### Biaxial strain in the (0001) plane and the mean nearest-neighbour distance of Pt5TeSe8S (P3m1)

This section asks one question. What biaxial strain in the (0001) plane gives Pt5TeSe8S (P3m1) a mean nearest-neighbour distance of 2.5298 Å, within 0.0010 Å? Runs with r2SCAN+D3(BJ) in VASP settle it. Only the settings 0, +0.75, +1.5 and +2.25 % are available for runs.

A first run at +0.75 % gives 2.5231 Å. The value so far is too low. It is known that stretching a crystal usually moves its atoms apart. The next run therefore used +1.5 % and gave 2.5297 Å. This is within the tolerance, and the search ends.